### A wanted ionisation energy sought among films that contain sodium

Among 9 films that contain sodium, one with an ionisation energy of 6.7 eV, within 0.2 eV, is sought. The ionisation energy is calculated for one candidate after another with LDA in CP2K. Prior to these calculations, the structures had been relaxed with r2SCAN. For each candidate, the band gap from earlier calculations is shown in the table.

| candidate | crystal structure | film | band gap (eV) |
|---|---|---|---|
| NaCdSb(010) | Pnma | 4.7 Å | 0.629 |
| Na3SbS4(001) | I-43m | 14.2 Å | 1.873 |
| NaNiO2(100) | C2/m | 5.0 Å | 0.210 |
| NaSbO3(11-20) | R-3 | 10.7 Å | 1.967 |
| NaMgF3(001) | Pnma | 10.7 Å | 5.686 |
| Na4ZnCdS4(001) | I222 | 16.3 Å | 1.888 |
| NaIO4(001) | I4_1/a | 5.7 Å | 2.717 |
| Na3BrCl2(110) | I4/mmm | 8.6 Å | 4.516 |
| KNaTe(001) | Pnma | 18.5 Å | 1.738 |

The choice is guided by earlier results for films that contain sodium, in which those with a larger band gap mostly have a higher ionisation energy.

The search starts with NaMgF3(001), giving 8.3 eV. Since the target has been exceeded, Na3BrCl2(110) is chosen for its smaller band gap of 4.516 eV, and it gives 6.8 eV. The crystal sought is thus found after two runs.